# Matching a wanted elastic constant C11 among crystals of space group I-42d

Here the aim is to find, among 9 crystals of space group I-42d, one with an elastic constant C11 of 81 GPa, within 2 GPa. The calculations use WC in SIESTA and cover one candidate at a time.

The table below lists the mean nearest-neighbour distance of each candidate. These values come from earlier calculations.

```
candidate  mean nearest-neighbour distance (Å)
AlInAs2                                   2.51
ZnSnSb2                                   2.70
GaCuSe2                                   2.42
MgSnAs2                                   2.63
CdSnSb2                                   2.82
ZnGeAs2                                   2.45
MgSiAs2                                   2.44
ZnSiAs2                                   2.40
AgInTe2                                   2.78
```

For crystals of space group I-42d, a larger mean nearest-neighbour distance mostly goes with a lower elastic constant C11. The search uses this as a guide.

1. The search starts with AlInAs2. It gives 94 GPa.
2. This is too high. So the next candidate should have a larger mean nearest-neighbour distance. It is ZnSnSb2, with a mean nearest-neighbour distance of 2.70 Å. It gives 68 GPa.
3. By a linear estimate, the target needs a mean nearest-neighbour distance of about 2.60 Å. Among the remaining crystals, MgSnAs2 is closest (2.63 Å). It gives 69 GPa.

The wanted mean nearest-neighbour distance lies between 2.51 Å and 2.63 Å, judging by the results and the rule that guided the search. No untried candidate falls in this range. The search therefore ends here, after three runs. The closest value was 69 GPa, for MgSnAs2.